The aim is to find, among 8 crystals with the spinel structure, a crystal whose band gap is within 0.10 eV of 1.00 eV. Each candidate is calculated in turn with PBE in FLEUR. All crystal structures were relaxed beforehand with PBEsol.

The known mean atomic mass of the candidates is as follows:

| candidate | mean atomic mass (u) |
|---|---|
| ZnGa2O4 | 38 |
| ZnAl2O4 | 26 |
| CuRh2O4 | 48 |
| Co2CuS4 | 44 |
| LiTi2Te4 | 88 |
| Al2CdS4 | 42 |
| ZnIn2O4 | 51 |
| MgIn2S4 | 55 |

Previous results for crystals with the spinel structure link a higher mean atomic mass mostly to a smaller band gap, and the choice is based on this.

The search begins with Al2CdS4, with a band gap of 2.61 eV.

Too high. The next candidate has a higher mean atomic mass: MgIn2S4, at 55 u, gives 1.86 eV.

Since the result is too high, we turn to a higher mean atomic mass and take LiTi2Te4 (88 u). It gives 0.00 eV.

The search ended with no match. The guiding rule and the results so far place the mean atomic mass of the wanted crystal between 55 u and 88 u. No untried candidate lies in this interval. Closest result: MgIn2S4, with 1.86 eV.